Calculations with PBE0@PBE in GPAW 26.7.0, one candidate at a time, look for an electron affinity of 2.7 eV within 0.1 eV among 14 films with (010) faces. The structures used had been relaxed with PBE.

Each candidate's band gap is already known from earlier calculations:

| candidate | crystal structure | film | band gap (eV) |
|---|---|---|---|
| GaAlN2(010) | Cm | 6.3 Å | 4.2 |
| AlGa4As5(010) | Cm | 8.2 Å | 2.4 |
| ZrO2(010) | P2_1/c | 5.2 Å | 4.4 |
| LiInSe2(010) | Pna2_1 | 12.8 Å | 3.3 |
| Li3Zn2SbO6(010) | C2/m | 9.2 Å | 4.8 |
| AlGaInP3(010) | Cm | 6.0 Å | 2.0 |
| Al2Ga2InAs5(010) | Cm | 8.2 Å | 2.5 |
| LaYO3(010) | P2_1/m | 5.7 Å | 4.6 |
| Al2GaInN4(010) | Cm | 8.1 Å | 3.2 |
| ZnBe3O4(010) | Amm2 | 6.8 Å | 2.8 |
| SrMgF4(010) | Cmc2_1 | 22.1 Å | 9.2 |
| ZnCd2Te2S(010) | Cm | 8.8 Å | 3.1 |
| Ta2O5(010) | Pmmn | 13.1 Å | 3.5 |
| BaGa2As2(010) | P2_1/c | 10.1 Å | 1.7 |

The search is guided by earlier results for films with (010) faces: where the band gap is larger, the electron affinity is mostly smaller.

AlGa4As5(010) first. Its electron affinity comes out as 3.4 eV. The result is too high, which points to a larger band gap. The next candidate is therefore Ta2O5(010), with a band gap of 3.5 eV, and it gives 3.7 eV. For Ta2O5(010) the value went the wrong way, so band gap is not the only factor. Continuing. Since the value is too high, we try Li3Zn2SbO6(010). Its band gap of 4.8 eV is larger. The result is 2.7 eV. Close enough to 2.7 eV, so this is the crystal sought.